I want to find the pressure at which CdF2 (fluorite) has a minimum direct gap of 4.37 eV, to within 0.01 eV. The runs use r2SCAN in VASP 6.6.1. For reference, the settings that can be run are 0, 4, 8 and 12 GPa. Values in between cannot be computed directly.

Starting at 0 GPa, the calculation gives 4.23 eV. The starting point was the extreme setting, and the value it produced was too low. Because no setting lies further out, the remaining candidates are all on one side. Running 4 GPa gives 4.31 eV. A linear estimate from the last two points puts the target near 7.0 GPa. I run at 8 GPa, the closest setting, and get 4.37 eV. With this result inside the tolerance, the search is complete after three runs.